### Progress report: share of Sc replaced by Al and the lattice parameter c of Sc2O3 (R-3c)

For Sc2O3 (R-3c), I want to know at which share of Sc replaced by Al the lattice parameter c equals 14.402 Å to within 0.070 Å. I run LAMMPS 22 Jul 2025 with rigid-ion Morse at a series of settings to find out. For this question I am limited to the settings 0, 25, 50, 75 and 100 %, and I cannot place runs between them.

At 100 % I get 13.012 Å. First run: extreme setting, value too low. Remaining settings lie on one side. Run at 75 % gives 13.384 Å. From a straight line through the two most recent points, the target should be near 7 %. Running at 0 %, the closest available setting, gives 14.443 Å. This is within the tolerance, so I stopped the search after three runs.